**Which of the crystals of three elements reaches a target volume per atom**

The question is which of 12 crystals of three elements has a volume per atom of 26.265 Å³, within 0.400 Å³. To answer it, the volume per atom is calculated with Stillinger-Weber in LAMMPS 22 Jul 2025, one candidate after the other.

The candidates and their known values of the mean atomic mass are given below.

```
candidate         mean atomic mass (u)
ZnCd3Se4 (P3m1)                   89.8
Zn4TeS3 (Amm2)                    60.7
Zn3HgS4 (P-4m2)                   65.6
Cd8Se3S5 (P3m1)                   81.0
Hg4SeS3 (Cm)                     122.2
Zn6TeS5 (P31m)                    56.7
ZnHg2S3 (P3m1)                    93.8
Zn5Te2S3 (C2)                     67.8
HgZnTe2 (R3m)                    130.3
Cd2TeSe (P2)                     107.8
Zn3Se2S (Imm2)                    64.4
Zn2CdTe3 (I-4m2)                 104.3
```

Within crystals of three elements, those with a higher mean atomic mass have mostly shown a larger volume per atom in earlier results, and this guides the search.

We start with Zn5Te2S3, which gives 23.348 Å³. To bring the value up, the search moves to a higher mean atomic mass. With 89.8 u, ZnCd3Se4 is chosen, and it gives 26.321 Å³. This is the crystal that was sought, and no further candidates need to be checked.